Goal: the strain along [001] under uniaxial stress where HgCdTe2 (P4/mmm)'s Fermi velocity comes to 7.13 ×10⁵ m/s, within 0.01 ×10⁵ m/s. Calculations are done with LDA in GPAW 26.7.0. The available settings are -0.75, 0, +0.75 and +1.5 %, and no others.

The first run is at -0.75 %. It gives 7.21 ×10⁵ m/s. Run one used an end setting and came out too high. That leaves settings on one side only. Next is +0.75 %, which gives 7.14 ×10⁵ m/s. The result is close enough to 7.13 ×10⁵ m/s. The search ends after two runs.